Elastic constant C12 target across crystals of three elements

Search across 13 crystals of three elements. Target elastic constant C12: 26 GPa ± 6 GPa. Each candidate is run with LDA in Quantum ESPRESSO. Earlier calculations supply volume per atom for all candidates, listed below.

```
candidate         structure  volume per atom (Å³)
Sc3GaPb               Pm-3m                 24.01
GaInO3                  R3c                 10.68
ZrHfSe4               P-3m1                 23.40
Hf2TiC3               P-3m1                 11.25
CsCaCl3    cubic perovskite                 28.84
BaZrO3               I4/mcm                 14.30
B6Sb5P                 P3m1                 16.45
Mg3ZnO4                R-3m                  9.10
CoPtSi         half-Heusler                 13.15
YGaN2                  P3m1                 14.21
CdPb2S3               P-3m1                 22.79
Al2CuRh             Heusler                 12.75
ZrPdGe         half-Heusler                 18.41
```

Among crystals of three elements, earlier results link a larger volume per atom to a lower elastic constant C12 in most cases. The search uses this to pick the next candidate.

CsCaCl3 is run first and gives 12 GPa. Result too low. Next candidate Sc3GaPb, volume per atom 24.01 Å³, smaller than before. Result 9 GPa. The result for Sc3GaPb moved away from the target, against the rule of thumb. Volume per atom is not all that counts. Result too low. Next candidate CdPb2S3, volume per atom 22.79 Å³, smaller than before. Result 56 GPa. A straight line through the last two results puts the target at a volume per atom of about 23.57 Å³. Closest remaining: ZrHfSe4 (23.40 Å³), giving 22 GPa. That matches the target of 26 GPa, so this crystal is the answer. Search closed after four runs.